## Tuning the volume per atom of AlCuAgPt (Pmmm) by pressure

For AlCuAgPt (Pmmm), the pressure is sought at which the volume per atom equals 14.160 Å³ within 0.040 Å³. All runs use PET-MAD-S 1.6 in UPET. Runs exist for 0, 3, 6 and 9 GPa only.

A first calculation at 0 GPa returns 14.433 Å³. At this point the value is too high. From physics, pressure lowers the volume per atom, so 3 GPa comes next, with a result of 14.145 Å³. Here the result is close enough to 14.160 Å³ to fall within the tolerance, which ends the search.